The longitudinal speed of sound of 11 crystals of two elements is calculated one by one with r2SCAN in the unnamed code until one comes to 3.0 km/s within 0.1 km/s. Earlier calculations provide the mean nearest-neighbour distance for all candidates, as shown here.

```
candidate    structure  mean nearest-neighbour distance (Å)
ErAl2      cubic Laves                                 2.91
RuO2              Pa-3                                 1.98
TiMo2        CdI2 type                                 2.69
Ge3N4           P6_3/m                                 1.83
CuRu3            P-6m2                                 2.61
TaNb            P4/nmm                                 2.86
ScP          rock salt                                 2.66
FeMo         CsCl type                                 2.61
Na3P         ReO3 type                                 2.74
LiIn3       Cu3Au type                                 3.19
AlAg              R-3m                                 2.79
```

Within crystals of two elements, earlier data link a larger mean nearest-neighbour distance with a lower longitudinal speed of sound in most cases. This guides the choice, and the rule is not applied beyond crystals of two elements.

ScP comes first and gives 7.7 km/s.

The result exceeds the target. Next is ErAl2, whose mean nearest-neighbour distance is larger at 2.91 Å, and it gives 5.3 km/s.

A linear estimate through the last two points gives a mean nearest-neighbour distance of about 3.15 Å, so LiIn3, at 3.19 Å, is next. It yields 3.0 km/s.

The search stops here, since this crystal meets the target. Total: three runs.